Search over strain along [010] under uniaxial stress for a target mean nearest-neighbour distance in AlGa2As3 (Imm2)

At which strain along [010] under uniaxial stress does the mean nearest-neighbour distance of AlGa2As3 (Imm2) reach 2.4323 Å, within 0.0002 Å? Calculations with PBEsol+D3(BJ) in VASP 6.6.1 answer this question. At present, runs can be set up at -1.6, -0.8, 0, +0.8 and +1.6 % only.

The search begins at 0 %, which gives 2.4298 Å. So far the value is too low. Since stretching a crystal usually moves its atoms apart, the next setting lies on the side that corrects this, and +1.6 % gives 2.4330 Å. The results at 0 % and +1.6 % lie on either side of the target. The run at +0.8 % in between yields 2.4324 Å. Since the result falls within the tolerance of the target, the search ends.